# Determination of the biaxial strain in the (001) plane at which MgCdSn2O6 (Pmn2_1) attains a specified density

At what biaxial strain in the (001) plane does the density of MgCdSn2O6 (Pmn2_1) reach 6.432 g/cm³, within 0.010 g/cm³? Calculations with MACE-MPA-0 in MACE are used to answer this. Results can be obtained at -1.5, -0.75, 0, +0.75 and +1.5 % and at no other setting.

The first calculation, at 0 %, yields 6.544 g/cm³.

Given that stretching a crystal usually lowers its density, a value that is too high points towards +1.5 %. The run at that setting gives 6.432 g/cm³.

That result lies within the tolerance, and the search is complete.